**Looking through crystals of space group R3 for a given band gap**

Using PBE in VASP, we calculate the band gap of 15 crystals of space group R3 one by one until a value of 1.69 eV, within 0.20 eV, is found. These calculations start from structures relaxed with PBEsol, not with the method used for the properties themselves. The mean atomic mass of each candidate is already known and is listed in the table below.

```
candidate   mean atomic mass (u)
Ti2MnSnO6                   36.5
Cr2AlCuSe6                  66.8
Li2VBiO6                    37.0
Cr2AlCuTe6                  96.0
AlGaIn2Se6                  80.0
Li2NbBiO6                   41.2
AlIn3O6                     46.7
La4Y2O9                     58.5
Cr2AlCuS6                   38.7
Al3GaO6                     24.7
TiRu2BiO6                   55.5
NaLiNb2O6                   31.2
Co4Si3Ge                    49.1
Nb3AlCuMo3                  82.1
AlInO3                      38.0
```

Among crystals of space group R3, a higher mean atomic mass mostly goes with a smaller band gap, as earlier results show. This tells us which candidates to try first.

The search opens with AlInO3, which gives 2.68 eV. We are above the target, so a crystal with a higher mean atomic mass comes next. For Co4Si3Ge, with 49.1 u, the value is 0.00 eV. The linear estimate from the last two results is a mean atomic mass of about 42.1 u. Among the remaining crystals, Li2NbBiO6, with 41.2 u, is nearest, and its value is 1.61 eV. The result agrees with the target within the tolerance, so the search ends with this crystal.